Calculations with MACE-MPA-0 in MACE 0.3.16 are used to find the biaxial strain in the (0001) plane at which the in-plane stress of ScMnIn2Ni4 (R-3m) comes to 1.77 GPa, allowing a deviation of 0.40 GPa. The available settings are restricted to -1.5, -0.75, +0.75 and +1.5 %, and no intermediate values can be computed.

The first run, at +1.5 %, gives 3.53 GPa. The value obtained so far is too high. Since more stretching needs more tensile stress, the next run is made at -0.75 %, which gives -1.90 GPa. According to a straight line through the last two points, the target lies at about +0.77 %. Of the available settings, +0.75 % is nearest. It yields 1.82 GPa. This result agrees with the target of 1.77 GPa within the tolerance, and the search ends after three runs.